### Target minimum direct gap for SiO2 (rutile): a search over thickness of a film with (001) faces

Using PBEsol in VASP, I look for the thickness of a film with (001) faces at which SiO2 (rutile) reaches a minimum direct gap of 2.375 eV, within 0.010 eV. The settings I can compute are limited to 4, 6.7, 9.4 and 12.1 Å.

My first run is at 12.1 Å. It gives 2.464 eV. My first run used the setting at one end of the range, and its result came out too high. That leaves only settings on one side, so I ran 9.4 Å next, which gives 2.450 eV.

Since the last step helped but did not suffice, I go further, to 6.7 Å, and obtain 2.376 eV. It matches the target of 2.375 eV within the tolerance. Search complete.